Looking for a target volume per atom among crystals of space group P3m1

The question here is which of 14 crystals of space group P3m1 has a volume per atom of 14.427 Å³, within 0.900 Å³. We calculate the volume per atom for one candidate at a time with PBE in CP2K 2026.2.

Here are the candidates with their known mean atomic mass:

| candidate | mean atomic mass (u) |
|---|---|
| Si2Ge3Sn3 | 78.8 |
| TaNbC | 95.3 |
| In2BiP | 117.4 |
| B3BiSbAs | 73.0 |
| Ba2TeO | 104.6 |
| HfSiGe2 | 88.0 |
| TaW2MoCN3 | 87.3 |
| Hg4TeSeS2 | 134.1 |
| GaB2Sb2As | 68.3 |
| AlGa5N6 | 38.3 |
| AlGa3AsN3 | 44.1 |
| Si2Pb | 87.8 |
| ScAl2Ga3As6 | 63.1 |
| LaTiAl2O6 | 33.7 |

The choice is guided by a trend seen in earlier results for crystals of space group P3m1: the ones with a higher mean atomic mass mostly have a larger volume per atom.

The first candidate, ScAl2Ga3As6, gives 24.716 Å³. The result is above the target, so we move to a lower mean atomic mass and try AlGa5N6, at 38.3 u. It gives 11.691 Å³. A linear estimate based on the last two results lands at a mean atomic mass of about 43.5 u. The nearest remaining candidate, AlGa3AsN3 (44.1 u), gives 14.078 Å³. So this crystal matches within the tolerance, and the search stops here.